I looked for the strain along [010] under uniaxial stress that gives FeCo7 (Cmm2) a uniaxial stress of 2.90 GPa, allowing 0.60 GPa either way. The calculations use EAM in LAMMPS. The available runs cover -2, -1, +1 and +2 % and nothing in between.

The first run, at -1 %, gives -2.90 GPa. With the value too low, I used what is known from physics: more stretching needs more tensile stress. That pointed me to +2 %, and the run gave 5.51 GPa. From a straight line through the last two runs I expect the target near +1.1 %, so I go to +1 %, the closest available. The result is 2.82 GPa. That is close enough, so no further runs were needed.